Here we search 9 crystals that contain chlorine for an effective electron mass of 0.6 mₑ, to within 0.1 mₑ. Each candidate is calculated in turn with PBE, using VASP. Earlier calculations already give the band gap of each candidate:

```
candidate,structure,band gap (eV)
CsAu3AsCl,P3m1,0.633
CsRb3Br2Cl2,I4/mmm,4.442
Cs2LiYCl6,Fm-3m,4.950
Cs2SnCl6,Fm-3m,2.666
Cs2AgAuI3Cl3,Fmm2,0.926
Na6IClO2,P4/mmm,1.982
BaTeCNCl,P2_1/m,2.676
CsRb3PbCl6,R-3c,4.197
LiClO4,Cmcm,5.738
```

The choice is guided by a trend seen earlier for crystals that contain chlorine: those with a larger band gap tend to have a larger effective electron mass.

The first candidate is Cs2LiYCl6, with an effective electron mass of 1.6 mₑ.

That is too high, so a crystal with a smaller band gap is next: Na6IClO2, whose band gap is 1.982 eV. It gives 0.3 mₑ.

By a straight line through the two latest points, the target corresponds to a band gap of about 2.667 eV. We pick Cs2SnCl6, at 2.666 eV, and get 0.7 mₑ.

That matches 0.6 mₑ closely enough, so this crystal is the one.